## Finding the share of Al replaced by In that gives ScAl3O6 (R3) a chosen band gap

At which share of Al replaced by In does ScAl3O6 (R3) reach a band gap of 2.429 eV, within 0.200 eV? We answer this with PBEsol calculations in VASP 6.6.1. We can run at 0, 33.3, 66.7 and 100 % only.

The first run, at 33.3 %, gives 3.701 eV.

Too high so far. To find the right direction, a second run at 0 % is made, giving 5.126 eV.

A straight line through the last two runs reaches the target at about 63 %. The nearest available setting is 66.7 %, which gives 2.553 eV.

That is close enough to the target of 2.429 eV, and the search stops here.